At which pressure does the density of CdO (rock salt) reach 8.252 g/cm³, within 0.030 g/cm³? Calculations with TPSS in VASP 6.6.1 answer this. Only the settings 0, 3, 6 and 12 GPa are available for runs.

Starting at 3 GPa, the result is 8.162 g/cm³. The current value is too low. Since pressure raises the density, the next run uses 12 GPa, which gives 8.595 g/cm³. The last two runs give a linear estimate of about 4.9 GPa, so the next run is at 6 GPa, the nearest available setting. It gives 8.315 g/cm³. No setting meets the tolerance. 3 GPa and 6 GPa are neighbours whose results bracket 8.252 g/cm³, and the closer of the two is 6 GPa at 8.315 g/cm³. Linear interpolation places the target near 4.8 GPa.